**How the strain normal to the plane of MgZnO2 (Pmmn) depends on biaxial strain in the (010) plane**

The target is a strain normal to the plane of 1.67 % for MgZnO2 (Pmmn), within 0.20 %. I varied the biaxial strain in the (010) plane and calculated each setting with rigid-ion Morse in LAMMPS 22 Jul 2025. I can only run it at -2, -1, +1 and +2 %.

The first run, at +1 %, gives −0.72 %. The current value is too low. The relevant fact here is that a crystal that is stretched in a plane usually gets thinner across it. Following it, the next setting is −1 %. That run gives 0.78 %.

From the last two runs, a linear estimate gives about −2.2 %. The closest available choice is −2 %. The result there is 1.62 %. That is within the tolerance, so the search stops here.